# Finding the biaxial strain in the (010) plane that gives LaYTa2O8 (P2) a chosen in-plane stress

Problem: find the biaxial strain in the (010) plane for which the calculated in-plane stress of LaYTa2O8 (P2) lies within 0.60 GPa of -4.41 GPa. Method: MACE-MPA-0, in MACE. Only the following settings are available for runs: -2, -1, +1 and +2 %.

A first calculation at -1 % yields -2.88 GPa. Here more stretching needs more tensile stress. With the value so far too high, that places the next run at -2 %, and the result there is -5.87 GPa. Between -2 % and -1 %, which are adjacent settings, the result crosses the target of -4.41 GPa. Neither of them is within the tolerance, however. Of the two, -2 % comes closest with -5.87 GPa. Drawing a straight line between the two results, we would expect the target at about -1.5 %.